Using MACE with MACE-MPA-0, shear modulus is calculated candidate by candidate to find which of 15 crystals that contain barium reaches 12.5 GPa within 3.0 GPa.

From earlier calculations, the mean nearest-neighbour distance of every candidate is already known and is given in the following table.

```
candidate	structure	mean nearest-neighbour distance (Å)
Ba3Zr2TiO9	P-3m1	2.232
BaMgSe2	R-3m	2.970
Ba2ZrTiS6	Fm-3m	2.637
Ba4BiSb	Cmcm	3.613
BaSrZr2O6	Pmm2	2.243
Ba2MnCoO6	P4/mmm	2.123
BaCaGe2O6	P4/mmm	2.078
Ba2LaNbO6	C2/m	2.211
Ba2ScSbO6	Fm-3m	2.216
BaCaTa2O6	P4/mmm	2.191
BaZrAl4Si4	P2/m	2.574
BaNb2O6	P-31m	2.102
BaSr2Nb3O9	P4/mmm	2.208
BaSnSO6	F-43m	1.878
CsBaI3	Cmcm	3.559
```

Within crystals that contain barium, previous results link a larger mean nearest-neighbour distance mostly to a lower shear modulus. The next candidate is chosen with this in mind.

We begin with Ba2ScSbO6, obtaining 92.3 GPa. Next is Ba4BiSb, whose mean nearest-neighbour distance of 3.613 Å is larger. Its result is 11.9 GPa. Matching the target of 12.5 GPa, this crystal is the one sought, found after two runs.